# What strain along [001] under uniaxial stress brings La2YScBe4O10 (P1) to the wanted volume per atom

At which strain along [001] under uniaxial stress does the volume per atom of La2YScBe4O10 (P1) reach 11.03 Å³, within 0.01 Å³? Calculations with PET-OMat-S in UPET 0.3.1 answer this. We are restricted to runs at -3, -2, -1 and 0 %.

At -1 %, the first calculation gives 11.12 Å³. The value so far is too high. Since stretching a crystal usually gives it more volume, the next setting to try is -3 %, which gives 10.93 Å³.

A straight line through the last two runs reaches the target at about -1.9 %. The nearest available setting is -2 %, which gives 11.02 Å³. The search is therefore complete after three runs, with the result within the tolerance.